This search covers 16 crystals of space group Cm. The target is an effective hole mass of 1.34 mₑ, within 0.09 mₑ. We run LDA in SIESTA 5.4.2 for one candidate at a time. Structure relaxation was a separate step. It used another method, PBEsol.

Here is the minimum direct gap for each candidate, taken from earlier calculations.

<table>
<tr><th>candidate</th><th>minimum direct gap (eV)</th></tr>
<tr><td>Ga5SbAs2P2</td><td>0.414</td></tr>
<tr><td>NaLiAs2Se4</td><td>0.589</td></tr>
<tr><td>AlGa2BN4</td><td>3.022</td></tr>
<tr><td>YSc2Ga3N6</td><td>1.082</td></tr>
<tr><td>Mg5CdO6</td><td>2.279</td></tr>
<tr><td>ZrTiO4</td><td>2.900</td></tr>
<tr><td>YGa2BN4</td><td>1.611</td></tr>
<tr><td>Si7Ge5</td><td>0.394</td></tr>
<tr><td>Si9Ge</td><td>0.849</td></tr>
<tr><td>Mn2CuBiSe4</td><td>0.690</td></tr>
<tr><td>Al3Ga2As3P2</td><td>1.736</td></tr>
<tr><td>Mg5ZnO6</td><td>2.972</td></tr>
<tr><td>YSc3GaN5</td><td>1.095</td></tr>
<tr><td>Si3Ge</td><td>0.608</td></tr>
<tr><td>Al2GaInSb4</td><td>0.354</td></tr>
<tr><td>ZnCd2HgS4</td><td>0.384</td></tr>
</table>

Which candidate comes next? For crystals of space group Cm, earlier results help. A larger minimum direct gap there mostly means a larger effective hole mass. Candidate 1 is ZnCd2HgS4. We get an effective hole mass of 0.55 mₑ. The result is too low, so we go to a larger minimum direct gap. The next candidate is YSc3GaN5 (minimum direct gap 1.095 eV). We get 0.51 mₑ. With YSc3GaN5, we are further from the target than before. The rule of thumb is not exact, and the minimum direct gap is not the whole story. We continue. A larger minimum direct gap should raise the result, so Mg5CdO6 (2.279 eV) follows and gives 2.72 mₑ. The linear estimate for the minimum direct gap is about 1.540 eV. No crystal left matches it exactly. YGa2BN4 comes closest with 1.611 eV and gives 1.40 mₑ. This is the crystal we were looking for.